Searching crystals that contain sulfur for a target formation energy

The aim is to find, among 11 crystals that contain sulfur, a crystal whose formation energy is -0.8115 eV/atom within 0.0300 eV/atom. Each candidate is calculated in turn with PBE+D3(BJ) in CP2K 2026.2.

Already available for each candidate is its mean atomic mass, as follows.

```
candidate,structure,mean atomic mass (u)
Hg4Te2SeS,Pm,146.07
GaS,R3m,50.89
Al2SeS,P-6m2,41.25
Al5GaTl6Se9S3,P31m,93.24
Sb4Te3S3,P2/m,96.60
BaNa2S2,P-3m1,49.49
Bi4S4ICl3,Pm,99.78
LiAgS,half-Heusler,48.96
AgAuS,Fddd,112.30
GaAgSeS,P-6m2,72.16
ZnCd2SeS2,P3m1,72.22
```

For crystals that contain sulfur, earlier results show that the formation energy is mostly higher when the mean atomic mass is higher, so the next candidate is chosen with that in mind.

Calculated first, Hg4Te2SeS gives a formation energy of -0.1108 eV/atom.

That is too high, so a crystal with a lower mean atomic mass comes next: Sb4Te3S3, with 96.60 u. It gives -0.1926 eV/atom.

Since the value is too high, GaS follows, with its lower mean atomic mass of 50.89 u. The result is -0.7657 eV/atom.

A linear estimate puts the target near a mean atomic mass of 47.24 u, so LiAgS, the nearest remaining at 48.96 u, comes next. The result is -0.7467 eV/atom.

With LiAgS, the result moves away from the target despite its mean atomic mass. The rule of thumb is only a guide, and the search continues. Since the value is too high, Al2SeS follows, with its lower mean atomic mass of 41.25 u. The result is -0.7926 eV/atom.

This crystal is the one that was looked for, so the search ends here.